The task is to find a strain along [010] under uniaxial stress for SiGe2SnO8 (Pmmm). At that strain along [010] under uniaxial stress, the minimum direct gap should be 1.18 eV, within 0.01 eV. Calculations with PBE in VASP 6.6.1 answer this. The settings at which a calculation may be performed are restricted to -2, -1, 0, +1 and +2 %.

The search begins at -1 %. There the value is 1.24 eV. This is too high. One run does not show which way to go. So the second run is at -2 %. It gives 1.31 eV.

A linear estimate from the last two runs points to about -0.1 %. The run at 0 % is the nearest possible. Its value is 1.18 eV. The target is met within the tolerance. That ends the search after three runs.